Task: find which of 14 crystals that contain zinc has a band gap of 2.86 eV, within 0.09 eV. Band gap is calculated one candidate at a time with PBEsol+U in VASP.

Earlier calculations provide the following mean nearest-neighbour distances for the candidates.

| candidate | structure | mean nearest-neighbour distance (Å) |
|---|---|---|
| ZnAl3GaCdO8 | R3m | 1.942 |
| Mg2ZnHgTe4 | I-42m | 2.691 |
| ScZnInO4 | R3m | 2.026 |
| TiZnSb2S6 | R3 | 2.407 |
| Zn5CdS6 | P3m1 | 2.297 |
| HfZnCu2S4 | I-42m | 2.300 |
| Sr2ZnTeO6 | Fm-3m | 2.105 |
| ZnPtF6 | R-3 | 1.950 |
| ZnPbTe2 | P-4m2 | 2.763 |
| ScZnGaO4 | R3m | 1.953 |
| ZnCd3Se2S2 | P3m1 | 2.489 |
| ScZnAlO4 | R3m | 1.917 |
| BaSrZnTeO6 | F-43m | 2.128 |
| MgZnRh4O8 | F-43m | 1.989 |

Earlier results for crystals that contain zinc mostly pair a larger mean nearest-neighbour distance with a smaller band gap. The next candidate is chosen on that basis.

1. First run: ScZnInO4, giving 1.74 eV.
2. The result is below target. Next is ZnAl3GaCdO8, with a smaller mean nearest-neighbour distance of 1.942 Å, giving 2.91 eV.

That meets the target within the tolerance. This crystal is the one sought, and the search ends here.